Our question is which of 12 crystals that contain indium has a band gap of 1.9 eV, allowing a tolerance of 0.1 eV. We calculate the band gap with PBE+D3 in Quantum ESPRESSO 7.5, one candidate after another. The geometry of each crystal was taken from a previous relaxation, which used PBE as its method.

For each candidate the mean atomic mass is known in advance, as the following table shows.

| candidate | mean atomic mass (u) |
|---|---|
| In2CdSe4 (I-4) | 93.99 |
| InAlSb2 (R3m) | 96.33 |
| GaIn3As2P2 (Cm) | 78.25 |
| Zn2Al2GaInO8 (C2/m) | 35.52 |
| GaInN2 (P3m1) | 53.14 |
| InAuP2 (P-4m2) | 93.43 |
| Al2Ga2InAs5 (Imm2) | 68.28 |
| GaInP2 (P-4m2) | 61.62 |
| AlInP2 (P-4m2) | 50.94 |
| CaIn2SbP (P6_3mc) | 84.49 |
| AlIn5N6 (R3) | 57.09 |
| Ga2InBiO6 (R3) | 55.92 |

A helpful pattern comes from earlier results for crystals that contain indium: when the mean atomic mass is higher, the band gap is mostly smaller. We use this to decide where to look.

For InAlSb2, the first candidate, the result is 0.2 eV. The result is too low. Following our rule, we turn to Ga2InBiO6, which has a lower mean atomic mass of 55.92 u, and obtain 1.9 eV. This crystal therefore meets the target of 1.9 eV within the tolerance, and the search stops after two runs.